### Finding the strain along [001] under uniaxial stress that gives VPtTe4 (P2/m) a desired volume per atom

Suppose we need the volume per atom of VPtTe4 (P2/m) to be 24.648 Å³, within 0.006 Å³. Calculations with PBE+D3(BJ) in VASP 6.6.1 tell us which strain along [001] under uniaxial stress achieves this. Calculations are available only at the following settings: -1.5, -0.75, 0, +0.75 and +1.5 %.

At 0 %, the first run gives 24.712 Å³.

With the result too high, we can rely on a simple physical fact: stretching a crystal usually gives it more volume. The setting that this suggests next is -0.75 %, and it gives 24.678 Å³.

A linear estimate from the last two points puts the target near -1.41 %, so we run at -1.5 %, the closest setting, and obtain 24.647 Å³.

This is within the tolerance, so -1.5 %, with 24.647 Å³, answers the question after three runs.